**Finding the pressure that gives NbN (rock salt) a desired Fermi velocity**

The question addressed here is at which pressure the Fermi velocity of NbN (rock salt) reaches 8.85 ×10⁵ m/s, within 0.02 ×10⁵ m/s, and it is answered by PBE calculations in ABINIT. Calculations are available only at 0, 2.5, 5, 7.5 and 10 GPa, so the answer can be given only in terms of these settings.

Starting at 0 GPa, the first run returns 8.60 ×10⁵ m/s. With the first run at one end of the range producing a value that was too low, only settings lying on one side were left to examine. Of these, 2.5 GPa came next, and the result was 8.68 ×10⁵ m/s. A linear estimate from the two latest runs gives about 7.8 GPa for the target, and the nearest available setting, 7.5 GPa, produces 8.84 ×10⁵ m/s. Since this agrees with the target of 8.85 ×10⁵ m/s within the tolerance, no further runs are needed.